We search for the biaxial strain in the (001) plane at which the band gap of KLaMg2O4 (P4/mmm) equals 0.901 eV within 0.010 eV, using PBE in CP2K. The geometries are those obtained by relaxing each crystal with PBEsol. Runs can only be done at -3, -1.5, 0, +1.5 and +3 %. Nothing in between is available.

At 0 %, the first calculation yields 1.080 eV. This is too high, and a single run does not show which way to go. A second run at +1.5 % gives 1.115 eV. Since the last step led away from the target, we go to the other side, to -3 %, and obtain 0.902 eV. The target of 0.901 eV is met within the tolerance, and the search finishes after three runs.